For TiSiGe (C2/c), the mean nearest-neighbour distance should reach 2.5264 Å, within 0.0010 Å. The task is to find the thickness of a film with (010) faces at which this happens. Each run is a PBEsol calculation in Quantum ESPRESSO 7.5. We were limited to runs at 4.2, 8.4, 12.5 and 16.7 Å.

The first run, at 12.5 Å, gives 2.5490 Å.
This is too high. One result is not enough to tell which way to change the setting. I therefore tried 8.4 Å, which gives 2.5390 Å.
The last step went the right way but not far enough. The next run is therefore at 4.2 Å, further on. It gives 2.5269 Å.
This value is close enough to 2.5264 Å. No further runs are needed.

The following table gives each run in the order of calculation.

| thickness (Å) | mean nearest-neighbour distance (Å) |
|---|---|
| 12.5 | 2.5490 |
| 8.4 | 2.5390 |
| 4.2 | 2.5269 |